**Target shear modulus within crystals of space group Cmmm**

This entry searches 14 crystals of space group Cmmm for a shear modulus of 67.08 GPa. A deviation of 2.00 GPa is accepted. Each candidate is calculated in turn with SevenNet-0 in SevenNet. The following table shows the volume per atom for each candidate. The values come from earlier calculations.

```
candidate   volume per atom (Å³)
NbSeO                     16.850
ScNbO4                    12.339
Mg3ZnS2O2                 14.090
Co3PtSi8                  13.701
Ba3Zr2SnO9                15.164
NbW                       17.136
NbBiO4                    14.703
HfGe2SnO8                 11.165
ZrHfS2O2                  17.252
NbSnO4                    12.470
FeNi6Pt                   11.515
TiMo                      16.055
ThVB4                     10.940
LaCdNiSi                  20.844
```

For crystals of space group Cmmm, the volume per atom and the shear modulus tend to move in opposite directions. A larger volume per atom usually means a lower shear modulus. The search uses this pattern.

For LaCdNiSi, the first candidate, the shear modulus is 24.03 GPa. The result falls short. Next comes TiMo, with a smaller volume per atom of 16.055 Å³. The calculation gives 35.51 GPa. The target is higher. Hence ScNbO4 is tried, whose volume per atom is smaller at 12.339 Å³. Its value is 75.75 GPa. If the last two results are joined by a straight line, the target corresponds to a volume per atom of roughly 13.140 Å³. Among those not yet calculated, Co3PtSi8 (13.701 Å³) is nearest, and the result is 9.97 GPa. The linear estimate from the last two results is a volume per atom of roughly 12.519 Å³. NbSnO4, with 12.470 Å³, is the closest of those left, and its result is 66.56 GPa. With this result the search is complete after five runs. This crystal is the answer.